### Selecting a crystal by defect formation energy from among platinum interstitials in crystals that contain platinum

This workflow searches 10 platinum interstitials in crystals that contain platinum for a defect formation energy of -2.092 eV, accepting results within 0.200 eV. Each candidate is calculated in turn with MACE-MPA-0 in MACE 0.3.16.

Each candidate's maximum shift of a host atom has already been calculated. The values are summarised in the table below.

| candidate | crystal structure | defect | max. shift of a host atom (Å) |
|---|---|---|---|
| Al2Pt | antifluorite | Pt interstitial, cell of 49 atoms | 0.10 |
| PdPtSiGe | Pmc2_1 | Pt interstitial, cell of 33 atoms | 0.42 |
| Na2PtO2 | Immm | Pt interstitial, −1.2% biaxial strain in the (001) plane, cell of 36 atoms | 0.22 |
| Tl2Pt10AsP | Pmmm | Pt interstitial, cell of 29 atoms | 0.37 |
| CoPtSi4 | R-3m | Pt interstitial, cell of 25 atoms | 0.19 |
| PtSnTe4 | P2/m | Pt interstitial, cell of 25 atoms | 0.43 |
| PtSi | Pnma | Pt interstitial, cell of 33 atoms | 0.45 |
| Pt | fcc | Pt interstitial, cell of 28 atoms | 0.40 |
| Ni3PtSi2Ge2 | Pm | Pt interstitial, cell of 33 atoms | 2.46 |
| Al4CuPt | P4/mmm | Pt interstitial, cell of 25 atoms | 2.84 |

The search draws on a trend seen in earlier results for platinum interstitials in crystals that contain platinum, where a larger maximum shift of a host atom mostly comes with a lower defect formation energy.

1. For the first candidate, the Pt interstitial in PtSi, the result is 3.328 eV.
2. As the value exceeds the target, a crystal with a larger maximum shift of a host atom is chosen next. This is the Pt interstitial in Ni3PtSi2Ge2, at 2.46 Å, and the result is 0.467 eV.
3. The result lies above the target. We therefore move to a larger maximum shift of a host atom and try the Pt interstitial in Al4CuPt (2.84 Å), which gives -2.185 eV.

As this falls within the tolerance, the search ends with this crystal after three runs.